### Determination of the biaxial strain in the (001) plane at which AlGaIn4Se3S3 (Cm) attains a target band gap

The question addressed was at which biaxial strain in the (001) plane the band gap of AlGaIn4Se3S3 (Cm) attains 1.024 eV, within 0.020 eV. It was answered by LDA calculations performed with CP2K 2026.2. All structures had been relaxed previously, using PBE+D3(BJ). For this search, computations are limited to the settings -2, -1, 0, +1 and +2 %.

The search was started at 0 %. The result was 1.192 eV. The first value lies above the target. To establish which way to proceed, a second run was carried out at -2 %. The result was 1.333 eV. A linear estimate from the two most recent runs gives about +2.4 %. Since +2 % is the nearest available setting, it was used. The result was 0.868 eV. A straight line through the last two runs reaches the target at about +0.7 %. The nearest available setting, +1 %, was used next and gave 1.035 eV. The value of 1.035 eV at +1 % satisfies the target. The search was ended after four runs.